The question is which of 10 crystals that contain sulfur has a maximum zone-centre phonon frequency without LO shift of 253.96 cm⁻¹, within 8.00 cm⁻¹. The maximum zone-centre phonon frequency without LO shift is calculated one candidate at a time with PET-MAD-S 1.6 in UPET 0.3.1.

The following table gives the mean atomic mass of all candidates. These values were available before the search.

```
candidate	mean atomic mass (u)
GeSnS2 (R-3m)	63.86
Lu4Cu4Se7S (Imm2)	96.18
Mg2Zn3Se2S3 (R3m)	49.89
Li2AlInS4 (I-4)	35.49
YS (rock salt)	60.48
Li2MoGeS6 (R-3)	37.48
Hg6Se5S (P3m1)	135.87
Y2MgGeS6 (P-6m2)	46.71
Al4SeS3 (Pm)	35.38
Hg5SeS4 (I-4m2)	121.02
```

Earlier results for crystals that contain sulfur show that those with a higher mean atomic mass mostly have a lower maximum zone-centre phonon frequency without LO shift. This trend guides the choice of candidates.

The search begins with Y2MgGeS6, which gives a maximum zone-centre phonon frequency without LO shift of 370.56 cm⁻¹.

This is too high. A crystal with a higher mean atomic mass is next: Lu4Cu4Se7S, with 96.18 u. It gives 310.56 cm⁻¹.

The target is lower than this result. A candidate with a higher mean atomic mass is therefore chosen. Hg5SeS4, at 121.02 u, gives 249.82 cm⁻¹.

This crystal fulfils the target of 253.96 cm⁻¹. The search is complete.